The aim here is to find the pressure at which Cs2SnCl6 (Fm-3m) attains an effective electron mass of 0.40 mₑ, to within 0.01 mₑ. The answer comes from calculations with LDA, run in CP2K. Relaxation of the crystal structures preceded these calculations and was carried out with PBEsol. Within this study, a crystal can be computed at 0, 1.5, 3, 4.5 and 6 GPa only.

Starting at 1.5 GPa gives a value of 0.42 mₑ.

Because the value is above the target and its trend is not yet known, the next run is placed at 4.5 GPa. It gives 0.34 mₑ.

The results at 1.5 GPa and 4.5 GPa bracket the target. A run at 3 GPa, which lies between them, yields 0.37 mₑ.

Between the neighbouring settings 1.5 GPa and 3 GPa, the results straddle 0.40 mₑ, and neither is close enough to count as a success. Of the two, 1.5 GPa comes nearer, giving 0.42 mₑ. A linear estimate places the target at roughly 2.1 GPa.